This entry tracks a search for the share of Si replaced by Ge that brings the maximum zone-centre vibration frequency of SiC (wurtzite) to 786.90 cm⁻¹, within 4.00 cm⁻¹, using PBEsol calculations in Quantum ESPRESSO 7.5. Calculations are available only at the following settings: 0, 16.7, 50, 83.3 and 100 %.

Starting from 100 %, the first result is 755.64 cm⁻¹. The first run sat at one end of the available settings and its value came out too low. That leaves only the settings on one side, so the next run uses 83.3 %, which gives 785.93 cm⁻¹. This is within the tolerance of the target, so the search stops here after two runs.